**Finding the thickness of a film with (11-20) faces at which HgCdTe2 (P3m1) reaches a target minimum direct gap**

In this protocol the thickness of a film with (11-20) faces is varied until the minimum direct gap of HgCdTe2 (P3m1), calculated with r2SCAN in GPAW, matches 1.49 eV within 0.05 eV. The setup permits computations at 4.6, 6.9, 9.2 and 11.5 Å, and no further settings are included in the series.

The first run, at 4.6 Å, gives 2.24 eV. With the first run placed at the outermost setting and its result above the target, every remaining candidate lies on one side. The next step is 6.9 Å, and it gives 1.76 eV. Moving on in the same direction, as the last step did not go far enough, we calculate at 9.2 Å and obtain 1.51 eV. The result therefore agrees with the target of 1.49 eV within the tolerance, and no further runs are needed.

For reference, all runs are summarized below in the order in which they were made.

| thickness (Å) | minimum direct gap (eV) |
|---|---|
| 4.6 | 2.24 |
| 6.9 | 1.76 |
| 9.2 | 1.51 |